An elastic constant C44 of 80 GPa, within 4 GPa, is wanted from one of 12 crystals of space group P4/mmm that contain platinum. Calculations with SevenNet-l3i5 in SevenNet 0.13.0 test the candidates one after another.

From earlier calculations, the candidates have these volumes per atom:

```
candidate  volume per atom (Å³)
ZnCd2Pt                   18.28
Na2ZnPt                   19.92
Co2NiPt                   12.19
Hf2CuPt                   17.77
NiPt2Sn                   15.67
FePd6Pt                   15.01
Fe5Co4Pt                  11.15
Zr2CuPt                   18.18
Fe6CoPt                   12.11
Ti2CuPt                   15.22
Co2Ni5Pt                  11.48
CoNi6Pt                   11.50
```

In crystals of space group P4/mmm that contain platinum, a larger volume per atom tends to come with a lower elastic constant C44. Earlier results show this, and it steers the next pick. We start with Na2ZnPt, which gives 12 GPa. Since the value is too low, the next candidate has a smaller volume per atom. That is Ti2CuPt, with 15.22 Å³. Its result is 51 GPa. A linear estimate from the last two points gives a volume per atom of about 11.73 Å³. Of those left, CoNi6Pt comes nearest, with 11.50 Å³. It gives 111 GPa. The result exceeds the target, so a larger volume per atom is needed. FePd6Pt has 15.01 Å³ and gives 83 GPa. The target was 80 GPa, and this crystal meets it. We stop after four runs.